This section describes a search over 9 crystals that contain selenium. The target is a Debye temperature of 164 K, with a tolerance of 3 K, and each Debye temperature is computed with PET-OMat-S+D3(BJ) in UPET 0.3.1, one candidate at a time.

The candidates and their mean nearest-neighbour distance, as known from earlier calculations, are these:

| candidate | structure | mean nearest-neighbour distance (Å) |
|---|---|---|
| Cd4Te2SeS | P-42m | 2.6468 |
| ZnInCuSe3 | Cm | 2.4383 |
| Zn3Cd8HgSe10S2 | P1 | 2.5265 |
| LiGeBSe4 | I-4 | 2.1776 |
| Zn3HgSeS3 | R3m | 2.3836 |
| Cd4HgSe5 | Imm2 | 2.6537 |
| BeCd5SeS5 | Cm | 2.4015 |
| ZnCd5SeS5 | Cm | 2.4813 |
| CdHg3Te3Se | Cm | 2.7581 |

In crystals that contain selenium, as earlier results show, the Debye temperature mostly decreases as the mean nearest-neighbour distance becomes larger. This served as our guide in the search.

For ZnCd5SeS5, the first candidate, the calculated Debye temperature is 219 K.

Since the value is too high, the next choice is CdHg3Te3Se, with a larger mean nearest-neighbour distance of 2.7581 Å. Its result is 130 K.

The next candidate is chosen with a straight line through the last two results, which meets the target at a mean nearest-neighbour distance of about 2.6524 Å. This is closest to Cd4HgSe5 (2.6537 Å), which gives 165 K.

That matches the target of 164 K, and the search stops after three runs.